The mean nearest-neighbour distance of NbReMo2S8 (P-6m2) as a function of biaxial strain in the (0001) plane, with a search for a target value

Using PBE+D3(BJ) in GPAW 26.7.0, I searched for the biaxial strain in the (0001) plane that gives NbReMo2S8 (P-6m2) a mean nearest-neighbour distance of 2.403 Å, within 0.001 Å. I can give results for -2.25, -1.5, -0.75 and 0 % only, since these are the settings at which runs are possible.

My first run is at 0 % and yields 2.412 Å. So far the result is too high, and stretching a crystal usually moves its atoms apart. I therefore tried -1.5 % next and got 2.406 Å. The last two runs, joined by a straight line, point to about -2.25 %. I take -2.25 % as the nearest setting and obtain 2.403 Å. This result is within the tolerance, which ends the search after three runs.

The table below lists all runs described above, in the order I made them.

| strain (%) | mean nearest-neighbour distance (Å) |
|---|---|
| 0 | 2.412 |
| -1.5 | 2.406 |
| -2.25 | 2.403 |